## Finding the thickness of a film with (11-20) faces that gives BN (wurtzite) the wanted minimum direct gap

Goal: the thickness of a film with (11-20) faces that brings the minimum direct gap of BN (wurtzite) to 3.956 eV, within 0.040 eV. Each run is a calculation with PBEsol in GPAW 26.7.0. All structures had first been relaxed using PBE. Runs are possible only at the following settings: 3.8, 5.1, 6.4 and 7.7 Å.

At 3.8 Å the result is 2.653 eV.
Only one direction is open now. The first run used the setting at the edge of the range and fell short, so the next run uses 5.1 Å. Its result is 3.854 eV.
Still short of the target in the same direction. The run at 7.7 Å gives 4.193 eV.
Between 5.1 Å and 7.7 Å the value passes the target, so 6.4 Å is next. It gives 3.945 eV.
With this result inside the tolerance, the search is complete after four runs.

For reference, here are all of these runs in the order they were carried out.

\begin{tabular}{lr}
\hline
thickness (Å) & minimum direct gap (eV) \\
\hline
3.8 & 2.653 \\
5.1 & 3.854 \\
7.7 & 4.193 \\
6.4 & 3.945 \\
\hline
\end{tabular}